Among crystals with the zinc-blende structure, a crystal with the wanted minimum direct gap

We search 15 crystals with the zinc-blende structure for a minimum direct gap of 2.78 eV, within 0.30 eV, and calculate the minimum direct gap for one candidate at a time with r2SCAN+D4 in VASP. Earlier calculations give the volume per atom of each candidate, as listed below.

| candidate | volume per atom (Å³) |
|---|---|
| MgS | 22.36 |
| CdSe | 28.59 |
| MgSe | 25.94 |
| ZnSe | 22.45 |
| SiC | 10.25 |
| MgO | 11.76 |
| GaP | 20.03 |
| BeO | 6.81 |
| ZnTe | 28.19 |
| AlP | 20.30 |
| CdS | 25.17 |
| KBr | 49.49 |
| ZnS | 19.35 |
| BN | 5.86 |
| BAs | 13.56 |

The choice follows a trend from earlier results. In crystals with the zinc-blende structure, the minimum direct gap is mostly smaller when the volume per atom is larger.

The first candidate is GaP, and its minimum direct gap is 2.44 eV. The value falls short of the target. We therefore try ZnS, which has a smaller volume per atom of 19.35 Å³, and obtain 2.77 eV. This matches 2.78 eV within the tolerance, so the search ends here after two runs.